Biaxial strain in the (0001) plane as a handle on the in-plane stress of HfSeS (P3m1)

The question here is which biaxial strain in the (0001) plane brings the in-plane stress of HfSeS (P3m1) to 0.967 GPa, with a tolerance of 0.200 GPa. The runs were done with LDA in SIESTA. Keep in mind that runs can be done only at -1, -0.5, +0.5 and +1 %.

Starting at +1 %, we get 1.649 GPa.

The value so far is too high. Since more stretching needs more tensile stress, the next run uses +0.5 %, which gives 0.834 GPa.

That is within the tolerance, which ends the search after two runs.

An interpolation between the runs puts the exact value of 0.967 GPa at about +0.582 %.